**A search by maximum zone-centre phonon frequency without LO shift among crystals of space group Cm**

Target: a maximum zone-centre phonon frequency without LO shift of 377.83 cm⁻¹, within 20.00 cm⁻¹. Candidates: 11 crystals of space group Cm. Method: PBE in VASP, one calculation at a time. Earlier calculations give the volume per atom of each candidate:

| candidate | volume per atom (Å³) |
|---|---|
| Ga5AsP4 | 21.405 |
| Al2NiCu | 12.863 |
| Sc2SiGeO7 | 12.324 |
| TaNb3As2P2 | 16.807 |
| YAlGaN3 | 13.082 |
| YAlIn2N4 | 15.092 |
| ZnCd3Te2Se2 | 31.132 |
| Ga3SbAsP | 24.773 |
| LiSbSe2 | 24.535 |
| CuAg2TeS3I | 25.366 |
| AlGa3Bi2As2 | 28.229 |

The choice rests on earlier results for crystals of space group Cm. In these, the maximum zone-centre phonon frequency without LO shift mostly falls as the volume per atom rises.

Start with AlGa3Bi2As2. Result: 319.00 cm⁻¹. Since the result is too low, the next candidate has a smaller volume per atom. This is Ga3SbAsP, with 24.773 Å³. Its result: 333.40 cm⁻¹. The last two results define a straight line. It meets the target near a volume per atom of 14.110 Å³. Closest left: YAlIn2N4, at 15.092 Å³, giving 619.96 cm⁻¹. From the last two results, a straight line gives a volume per atom of about 23.272 Å³. The candidate LiSbSe2, at 24.535 Å³, is nearest. It gives 219.36 cm⁻¹. Linear estimate from the last two results: a volume per atom of about 20.800 Å³. The nearest remaining candidate is Ga5AsP4 (21.405 Å³). Result: 363.59 cm⁻¹. The result is within the tolerance. The search ends with this crystal.